### Finding the thickness of a film with (11-20) faces that gives Mg2Zn2SeS3 (P3m1) a chosen electron affinity

This search uses optB88-vdW in SIESTA to find the thickness of a film with (11-20) faces at which Mg2Zn2SeS3 (P3m1) reaches an electron affinity of 3.332 eV within 0.008 eV. Keep in mind that a different method, r2SCAN, was used to relax the crystal structures before these calculations were done. The calculations can only be run at the following settings: 3.9, 5.9, 7.9 and 9.9 Å.

To start, we try 7.9 Å, which gives 3.313 eV. That is lower than we want. One run alone does not show which way the setting should change, so a second run follows at 5.9 Å, giving 3.221 eV.

The change went in the wrong direction, so the next run is at 9.9 Å, on the opposite side, giving 3.334 eV. That is close enough to the target of 3.332 eV, and no further runs were needed. In total the search took three runs.